This section seeks the pressure at which LaZn (CsCl type) attains an elastic constant C11 of 86 GPa, to within 1 GPa, using PBEsol as implemented in VASP. Calculations are available only at 0, 2, 4 and 6 GPa, so the answer can be given only in terms of these settings.

The first setting tried is 2 GPa, which gives 80 GPa. The result falls short of the target, and because one run gives no indication of direction, a second run at 0 GPa is needed. It returns 74 GPa. A linear estimate from the two latest runs gives about 4.0 GPa for the target, and the nearest available setting, 4 GPa, produces 86 GPa. Since this agrees with the target of 86 GPa within the tolerance, no further runs are needed.